Picking a crystal by its effective electron mass: a look at crystals that contain titanium

Which of 9 crystals that contain titanium has an effective electron mass of 1.719 mₑ, within 0.050 mₑ? To find out, we calculate the effective electron mass with HSE06 in VASP 6.6.1, one candidate at a time.

Previous calculations provide a starting point: the band gap of each candidate, shown here.

| candidate | structure | band gap (eV) |
|---|---|---|
| Na4TiZn2SnSe6S2 | Cm | 1.63 |
| MgTiO3 | R3c | 5.17 |
| TiSiO4 | P6_3mc | 5.93 |
| TiNiGe | half-Heusler | 0.86 |
| TiIrSb | half-Heusler | 1.74 |
| SrTiO3 | cubic perovskite | 3.33 |
| TiZnO3 | I4/mcm | 3.14 |
| SrCaTi2O6 | I-42m | 3.66 |
| Sr2HfTiO6 | I4/m | 4.27 |

For crystals that contain titanium, earlier results show that band gap and effective electron mass tend to rise together: a larger band gap mostly means a larger effective electron mass. We use this to pick the next candidate.

1. Our first calculation, for TiNiGe, gives 0.635 mₑ.
2. The result is below the target, so we turn to a crystal with a larger band gap, namely TiZnO3 (3.14 eV), which gives 0.329 mₑ.
3. With TiZnO3, the value moved away from the target rather than toward it. The band gap is a guide, not the whole answer, so we carry on. Since the value falls short, we look for a larger band gap and choose MgTiO3, with 5.17 eV. Its result is 1.701 mₑ.

With this result, the search is over: this is the crystal we wanted, found after three runs.